The density of crystals of space group P4/mmm: a targeted search

Among 12 crystals of space group P4/mmm, we seek one whose density equals 6.4 g/cm³ within 0.2 g/cm³. The density is computed with PBE in Quantum ESPRESSO 7.5, for a single candidate per run.

Each candidate is listed below with its mean atomic mass, which is known in advance.

\begin{tabular}{lr}
\hline
candidate & mean atomic mass (u) \\
\hline
Zr2AuSbO6 & 59.7 \\
Sr2HfSnO6 & 56.8 \\
Co2NiRu & 69.4 \\
Y2ScAlO6 & 34.6 \\
SrCuO2 & 45.8 \\
CdPbTeS & 119.8 \\
RbCd4As3 & 95.0 \\
TlAuBi2 & 204.8 \\
MnCoNi6 & 58.3 \\
LiBiS2 & 70.0 \\
Ba2AlSbO6 & 51.9 \\
K5Br2N & 46.2 \\
\hline
\end{tabular}

Previous results for crystals of space group P4/mmm suggest a rule we can use here: a higher mean atomic mass mostly comes with a higher density. We pick candidates accordingly.

Run 1: Y2ScAlO6, which gives 5.0 g/cm³.

That is too low, so a crystal with a higher mean atomic mass is next: Zr2AuSbO6, with a mean atomic mass of 59.7 u. It gives 7.1 g/cm³.

A straight line through the last two results puts the target at a mean atomic mass of about 51.3 u. Of the remaining candidates, Ba2AlSbO6 (51.9 u) comes nearest. It gives 6.5 g/cm³.

This crystal is therefore the one we were looking for, and the search ends after three runs.